Using FLEUR with PBE, we search for the biaxial strain in its plane that brings the minimum direct gap of GeSb2Te3Se (single layer) to 0.57 eV within 0.01 eV. All structures had been relaxed with PBEsol prior to these calculations. Calculations are available only at -2.4, -1.2, 0 and +1.2 %.

A first calculation at 0 % returns 0.51 eV. The value is too low. To learn which way to move, a second run at -2.4 % is made, giving 0.62 eV.

The last two results, joined by a straight line, meet the target at roughly -1.3 %. At -1.2 %, the nearest setting, the calculation yields 0.57 eV. The result is close enough to the target of 0.57 eV, so no further runs are needed.

The complete sequence of runs is given in the table below.

```
strain (%)	minimum direct gap (eV)
0	0.51
-2.4	0.62
-1.2	0.57
```